The question is which of 14 crystals of space group P-6m2 has an elastic constant C13 of 50.7 GPa, within 6.0 GPa. The elastic constant C13 is calculated with PET-OMat-S in UPET 0.3.1, one candidate at a time. The following table collects the mean nearest-neighbour distance of each candidate from earlier calculations.

<table>
<tr><th>candidate</th><th>mean nearest-neighbour distance (Å)</th></tr>
<tr><td>Mg4As2Te</td><td>2.605</td></tr>
<tr><td>Y2Se2S</td><td>2.775</td></tr>
<tr><td>V6AlSiC4</td><td>2.128</td></tr>
<tr><td>Nb3AlN4</td><td>2.194</td></tr>
<tr><td>Al2Ga2Ni7</td><td>2.371</td></tr>
<tr><td>TiNi6Si3Ge3</td><td>2.422</td></tr>
<tr><td>CoRhRu2</td><td>2.575</td></tr>
<tr><td>Ni2Ru2SiGe</td><td>2.426</td></tr>
<tr><td>InNi3Bi</td><td>2.547</td></tr>
<tr><td>TaCo6W</td><td>2.500</td></tr>
<tr><td>Mn6AlSn</td><td>2.548</td></tr>
<tr><td>SrPbP</td><td>3.070</td></tr>
<tr><td>Zr3W2N5</td><td>2.222</td></tr>
<tr><td>Ag3Rh</td><td>2.836</td></tr>
</table>

Among crystals of space group P-6m2, a larger mean nearest-neighbour distance mostly goes with a lower elastic constant C13, according to earlier results. The search uses this trend to pick the next candidate.

V6AlSiC4 comes first and gives 134.3 GPa. This is too high, so a crystal with a larger mean nearest-neighbour distance is next: InNi3Bi, with 2.547 Å. It gives 54.3 GPa. InNi3Bi meets the target with 54.3 GPa, after two runs.